At what strain along [010] under uniaxial stress does the volume per atom of Ga (Cmce) come to 19.52 Å³, give or take 0.02 Å³? This search answers the question with PBEsol calculations run in GPAW. Runs are available at 0, +0.8, +1.6 and +2.4 % and at no other settings.

Starting at 0 %, we get a result of 19.39 Å³. The value obtained so far is too low. Since stretching a crystal usually gives it more volume, the next run uses +0.8 %, which gives 19.48 Å³. The last step went the right way but not far enough, so the next run is at +1.6 %, further on. It gives 19.58 Å³. Since +0.8 % and +1.6 % are neighbours among the available settings and the target of 19.52 Å³ lies between their results, there is nothing further to try. Neither result is within the tolerance. The nearer one belongs to +0.8 %, at 19.48 Å³. Interpolating linearly between them, the target would be met at roughly +1.12 %.